We look for the share of Si replaced by Al that brings the lattice parameter b of ScNbSi (Fmmm) to 8.751 Å, to within 0.005 Å, calculating with PET-OMAD-S in UPET. The settings available for the runs were 0, 8.33, 12.5 and 25 %, and no others.

At 25 %, the first calculation gives 8.816 Å. Because the starting setting was already at the edge of the range, a result that is too high leaves the search with only one direction to move in. Trying 12.5 % next gives 8.767 Å.

A straight line through the last two runs reaches the target at about 8.4 %. The nearest available setting is 8.33 %, which gives 8.752 Å. That is close enough to the target of 8.751 Å, and the search stops after three runs.